We want to know the pressure at which AlGaPN (R3m) has a volume per atom of 15.6 Å³, to within 0.1 Å³. The runs below were done with PBE in ABINIT 10.8.3. Results can be looked up for the settings 0, 2.5, 5 and 10 GPa, but not for any intermediate setting.

The search begins with a run at 0 GPa. The result is 16.0 Å³.

At this point the result is too high. It is known that pressure lowers the volume per atom. The search therefore continues with 5 GPa, and the value becomes 15.2 Å³.

Drawing a straight line through the last two results, we expect the target at about 2.5 GPa. The run at 2.5 GPa, the nearest setting we can use, gives 15.6 Å³.

That is close enough to the target of 15.6 Å³, and the search ends after three runs.